### Setting the band gap of Lu2CdSe4 (spinel) by adjusting the biaxial strain in the (110) plane

At which biaxial strain in the (110) plane does the band gap of Lu2CdSe4 (spinel) reach 0.503 eV, within 0.004 eV? Calculations with PBEsol in VASP 6.6.1 answer this. The available settings are 0, +0.5, +1 and +1.5 %, and no other values can be run.

The search begins with a run at 0 %, which gives 0.560 eV. Next comes +0.5 %, which gives 0.533 eV. It is chosen because the first run, made at the extreme setting, gave a value that was too high, so only settings on the opposite side are left to try. A straight line through the last two runs reaches the target at about +1.06 %. The nearest available setting is +1 %, which gives 0.504 eV. No more runs are needed, since this result is within the tolerance of the target.